The goal is a density of 6.735 g/cm³, within 0.100 g/cm³, among 9 crystals of space group R3m. Each candidate is calculated in turn, using LDA in CP2K. For guidance, the known mean atomic mass of every candidate is listed here.

\begin{tabular}{lr}
\hline
candidate & mean atomic mass (u) \\
\hline
Zn2GaCuSe4 & 72.49 \\
MgZnBrN & 45.90 \\
Mg2AsCl & 39.75 \\
Si3Ge & 39.22 \\
LaAgNCl & 74.06 \\
MgSnN2 & 42.76 \\
Ga3InBSb5 & 94.36 \\
ZnHgSeS & 94.25 \\
Mg6CdTe4Se3 & 71.83 \\
\hline
\end{tabular}

Guiding the search is a trend seen earlier in crystals of space group R3m, whose members with a higher mean atomic mass mostly show a higher density.

1. A first run on LaAgNCl yields 6.403 g/cm³.
2. Since the result falls short, the next pick has a higher mean atomic mass: ZnHgSeS at 94.25 u, yielding 6.747 g/cm³.

That matches the target of 6.735 g/cm³, and the search among crystals stops here.